# Searching sheets that contain lead for a target ionisation energy

We want to find, among 9 sheets that contain lead, one with an ionisation energy of 4.45 eV give or take 0.07 eV. Each candidate is calculated in turn using Quantum ESPRESSO 7.5 with PBEsol.

Earlier calculations give the band gap of all candidates, collected in the following table.

| candidate | band gap (eV) |
|---|---|
| PbI2 | 2.47 |
| PbCl2 | 2.95 |
| PbSb2Te4 | 0.73 |
| Pb3SO6 | 2.67 |
| Sc2Pb2S5 | 0.49 |
| PbBr2 | 2.67 |
| PbTe | 1.12 |
| GePb3I8 | 2.24 |
| GeSnPb6I16 | 2.04 |

Previous results for sheets that contain lead show ionisation energy mostly increasing with band gap, so the candidates are chosen with that in mind.

We start with Pb3SO6, which gives 5.98 eV. That is too high, so we move to a crystal with a smaller band gap: PbTe, at 1.12 eV. It gives 4.48 eV. This is the crystal we were looking for, and the search ends here.